The question addressed here is the strain along [001] under uniaxial stress needed for the volume per atom of Y3GaO6 (Cmc2_1) to reach 13.052 Å³ within 0.006 Å³. It is answered by PBEsol calculations run in VASP. Calculations are available only at -0.5, 0, +0.5 and +1 %.

The initial run is made at 0 % and gives 13.039 Å³. It is known that stretching a crystal usually gives it more volume. Given a result that is too low, the search continued with +1 %, which gave 13.100 Å³. Since the results at 0 % and +1 % bracket the target, +0.5 % is chosen next. The value there is 13.069 Å³. No available setting meets the tolerance. The results for 0 % and +0.5 %, which are neighbours, bracket the target of 13.052 Å³ without reaching it. Of the two, 0 % comes closest at 13.039 Å³. Linear interpolation places the target at about +0.22 %.

The table that follows gives each run from the preceding description in chronological order.

| strain (%) | volume per atom (Å³) |
|---|---|
| 0 | 13.039 |
| 1 | 13.100 |
| 0.5 | 13.069 |